**Searching films that contain phosphorus for a given electron affinity**

Task: among 12 films that contain phosphorus, identify one whose electron affinity is 4.203 eV to within 0.040 eV. The electron affinity is obtained with r2SCAN calculations in the unnamed plane-wave code, one crystal at a time.

Earlier calculations give the band gap of each candidate, listed below.

```
candidate         crystal structure    film  band gap (eV)
Al2GaAsP2(010)                 Imm2   9.8 Å           1.20
AlGa4P5(11-20)                  R3m   3.9 Å           2.26
Ga2AsP(11-20)                   R3m   9.8 Å           1.14
Ga5As2P3(11-20)                 R3m   4.0 Å           2.08
In4AsP3(11-20)                 P3m1   6.3 Å           1.50
Nb2AsP(010)                    Imm2   3.4 Å           0.17
GaIn2P3(11-20)                 P3m1  10.1 Å           1.38
BP(11-20)                  wurtzite   7.9 Å           1.31
Al2GaAs2P(11-20)               P3m1   5.9 Å           0.70
AlInP2(11-20)                  P3m1  10.0 Å           1.80
Cd2PCl(11-20)                   R3m   8.6 Å           1.32
Al2PN(11-20)                   P3m1   8.7 Å           1.53
```

We are guided by earlier results for films that contain phosphorus: where the band gap is larger, the electron affinity is mostly smaller. We begin with GaIn2P3(11-20), which gives 4.066 eV. The result is too low, so a crystal with a smaller band gap comes next: Al2GaAsP2(010), with a band gap of 1.20 eV. It gives 4.459 eV. Linearly, the target corresponds to a band gap of about 1.32 eV. Among the remaining crystals, Cd2PCl(11-20), with 1.32 eV, is nearest. It gives 4.196 eV. This is the crystal we were looking for, so the search ends here.